The task is to find, among 11 films that contain carbon, a crystal whose minimum direct gap is 3.80 eV, with a tolerance of 0.10 eV. Each candidate is calculated in turn using PBEsol in GPAW.

For each candidate, the mean nearest-neighbour distance is already known from previous calculations. These values are collected below.

| candidate | crystal structure | film | mean nearest-neighbour distance (Å) |
|---|---|---|---|
| CsCNO(100) | Pnma | 11.7 Å | 1.669 |
| Si2GeC(11-20) | P6_3mc | 6.9 Å | 1.997 |
| Al2CS(11-20) | P3m1 | 5.2 Å | 1.997 |
| ZrHfC2(10-10) | R-3m | 3.8 Å | 2.164 |
| SiGe5C6(10-10) | P31m | 9.5 Å | 1.725 |
| HfSiC2(11-20) | R3m | 9.9 Å | 1.930 |
| CsRb3CuIrC4(11-20) | P3m1 | 10.9 Å | 2.085 |
| KC(100) | Immm | 9.3 Å | 2.090 |
| AlInCO(11-20) | P3m1 | 3.4 Å | 1.878 |
| SnGeSiC(11-20) | R3m | 3.7 Å | 2.008 |
| LiC(010) | Immm | 21.7 Å | 1.721 |

Within films that contain carbon, earlier calculations suggest that a larger mean nearest-neighbour distance usually comes with a smaller minimum direct gap. That tendency guides which candidate is tried next. For the first candidate, Al2CS(11-20), the minimum direct gap comes out at 0.79 eV. As the result lies below the target, the next choice is LiC(010), with a smaller mean nearest-neighbour distance of 1.721 Å. It gives 2.66 eV. Since the value falls short of the target, the next candidate should have a smaller mean nearest-neighbour distance. This is CsCNO(100), at 1.669 Å, which yields 4.40 eV. At this point the search stops. To fit, a crystal would need a mean nearest-neighbour distance somewhere between 1.669 Å and 1.721 Å, as the rule behind the search and the values obtained so far suggest. None of the untried candidates has a mean nearest-neighbour distance in that interval. The nearest value was 4.40 eV, for CsCNO(100).